This search looks for the strain along [010] under uniaxial stress that brings the band gap of NaLaZn2Cd2P4 (Pm) to 0.65 eV within 0.01 eV. All runs use PBEsol in Quantum ESPRESSO. Runs are possible at 0, +1, +2 and +3 % only, so the answer has to be one of these settings.

A first run is made at 0 % and gives 0.70 eV.
With the first setting already at the limit of the range and its result too high, every remaining candidate lies on one side. Next in line is +1 %, with a result of 0.65 eV.
With this value inside the tolerance, the search stops after two runs.